Calculations with PET-MAD-S 1.6 in UPET were used to determine at which pressure the lattice parameter b of YSc6InN8 (C2/m) came to 4.514 Å, within 0.004 Å. Runs could be performed only at 0, 3, 6, 9 and 12 GPa.

At 0 GPa, the first run gave 4.585 Å.
The result up to this point had been too high. As pressure usually shortens the lattice parameters, 3 GPa lay on the side that should correct this, and it gave 4.560 Å.
A linear estimate from the last two runs put the target at about 8.5 GPa, so the next run was made at the nearest available setting, 9 GPa. It gave 4.515 Å.
Since this fell within the tolerance, the search stopped after three runs.